Finding the thickness of a film with (010) faces that gives TiPtSi (Pnma) the wanted surface energy

For TiPtSi (Pnma), the surface energy should come to 2.036 J/m², within 0.004 J/m², and the task is to find the thickness of a film with (010) faces that does this. Calculations are made with PET-OMat-S in UPET. The calculations can be set up at 3.8, 5.7, 7.6 and 9.4 Å, and at no other settings.

Starting at 7.6 Å, the calculation gives 2.115 J/m².

The result lies above the target, and the direction is not yet known. A run at 3.8 Å gives 2.038 J/m². This lies within the tolerance of the target, so the search ends here.